**Selecting from crystals of two elements by static permittivity**

Among 14 crystals of two elements, the aim is to find a crystal with a static permittivity of 5.52, within 0.40. Each candidate is calculated in turn, using PBE in VASP.

The table below lists the band gap of each candidate, as known from earlier calculations.

```
candidate             band gap (eV)
Na2Se (antifluorite)           2.02
CaS (P6_3/mmc)                 2.77
Al2S3 (R-3c)                   2.44
CsI (CsCl type)                3.67
CsH (CsCl type)                2.57
RbCl (CsCl type)               4.76
GeO2 (Fd-3m)                   2.58
RbAu (CsCl type)               0.41
LaBr3 (P6_3/m)                 3.02
Ga2O3 (C2/m)                   1.99
RbCl (rock salt)               4.83
InF3 (ReO3 type)               3.58
SiO2 (P3_221)                  5.67
MgO (P4_2/mnm)                 3.38
```

Earlier results for crystals of two elements indicate that a larger band gap mostly goes with a lower static permittivity, and the workflow uses this to choose among the candidates.

1. Starting the search, InF3 is calculated first and gives 5.96.
2. Since the result lies above the target, a crystal with a larger band gap is taken next: RbCl (CsCl type), at 4.76 eV, which gives 9.20.
3. Against the rule of thumb, the result for RbCl (CsCl type) lies further from the target than before, so the band gap does not account for everything. The search proceeds. Since the result lies above the target, a crystal with a larger band gap is taken next: SiO2, at 5.67 eV, which gives 4.58.
4. Since the result lies below the target, a crystal with a smaller band gap is taken next: RbCl (rock salt), at 4.83 eV, which gives 5.68.

This crystal satisfies the target within the tolerance, which ends the search after four runs.